At which biaxial strain in its plane does the ionisation energy of MoSe2 (single layer) reach 5.51 eV, within 0.01 eV? We answer this with calculations using PBEsol in GPAW. For this question, the runs are limited to 0, +1, +2 and +3 %. Other settings cannot be computed here.

At +1 %, the first calculation gives 5.41 eV. The result is too low, but a single run does not show which way to move. A second run at 0 % gives 5.36 eV. A straight line through the last two runs reaches the target at about +3.0 %. The nearest setting available is +3 %, and it gives 5.51 eV. We have hit the target of 5.51 eV closely enough, so no more runs are needed. In total the search took three runs.